## Finding the pressure that gives Na2LiAg2F5 (Imm2) a chosen band gap

We want to find the pressure at which Na2LiAg2F5 (Imm2) has a band gap of 0.774 eV, give or take 0.004 eV. To do so, we run calculations with PBE in VASP. Only the following settings can be computed: 0, 3, 6, 9 and 12 GPa.

The search opens at 0 GPa, with a result of 0.847 eV. The first run already used a setting at one end of the available range, and its result came out too high. That leaves only settings on one side to try, so the next run uses 3 GPa. It gives 0.820 eV. The last two points, joined by a straight line, suggest about 8.1 GPa. So the next run is at 9 GPa, the nearest setting, with a result of 0.777 eV. That result lies within the tolerance, and the search ends here, after three runs.